Target: a mean nearest-neighbour distance of 1.9986 Å for Si5Sn3 (P-43m), within 0.0200 Å. Variable: share of Sn replaced by C. Method: PBE in SIESTA 5.4.2. The set of possible settings is fixed. It consists of 0, 33.3, 66.7 and 100 %.

First run: 0 %, giving 2.5026 Å. A value that is too high at an end setting leaves one direction open. The search takes that direction. 66.7 % gives 2.1190 Å. By a linear estimate the target lies near 88 %. The nearest setting available is 100 %. Result: 2.0065 Å. That meets the tolerance, and the search stops after three runs.